## Finding a crystal with a required formation energy among crystals of space group R3

In this example we ask which of 9 crystals of space group R3 has a formation energy of -0.9133 eV/atom, within 0.0900 eV/atom. The formation energy is calculated for one candidate at a time, using PBE in CP2K. Before we begin, it is helpful to see the volume per atom of each candidate. The values in the table come from earlier calculations.

| candidate | volume per atom (Å³) |
|---|---|
| Sc3GaO6 | 11.472 |
| Na2TaNbS6 | 21.980 |
| ZnSiBi2O6 | 12.150 |
| Co3PdSi4 | 11.732 |
| Sc3AlO6 | 11.030 |
| TiAlRuBiO6 | 11.547 |
| AlInO3 | 11.696 |
| Sc2AlRuO6 | 10.736 |
| La3ScO6 | 16.101 |

To choose among the candidates, we can draw on earlier results for crystals of space group R3. In these, crystals with a larger volume per atom mostly have a higher formation energy. A first calculation is made for La3ScO6. The result is -3.3270 eV/atom. Since the value is too low, the next candidate should have a larger volume per atom. We take Na2TaNbS6 (21.980 Å³) and find -0.9548 eV/atom. This crystal therefore meets the target of -0.9133 eV/atom, and the search is complete. It took two runs.